At which biaxial strain in the (10-10) plane does the band gap of Cd2SiSnO6 (R3) come to 1.698 eV, within 0.006 eV? This was answered with PBEsol calculations in VASP. Runs were possible only at -3.6, -2.4, -1.2 and 0 %.

The first run, at 0 %, gave 1.598 eV. An initial value below the target, obtained at the limit of the range, left settings on only one side to try. Next was −1.2 %: 1.660 eV. The last two results, joined by a straight line, pointed to about −1.9 %. The nearest setting was −2.4 %, which gave 1.700 eV. The tolerance was met at this point, and the search for 1.698 eV was complete.